Aim: find the biaxial strain in the (001) plane at which Ti5NiPd2Si8 (Pm) has an in-plane stress of -4.99 GPa, within 0.50 GPa. Calculations with PBEsol in VASP 6.6.1. Settings that can be run are limited to -2, -1, +1 and +2 %.

At -1 % the first run gives -2.52 GPa.

With the value too high, -2 % is taken next, since more stretching needs more tensile stress. Obtained: -5.27 GPa.

That meets the target -4.99 GPa within tolerance. Search stopped after two runs.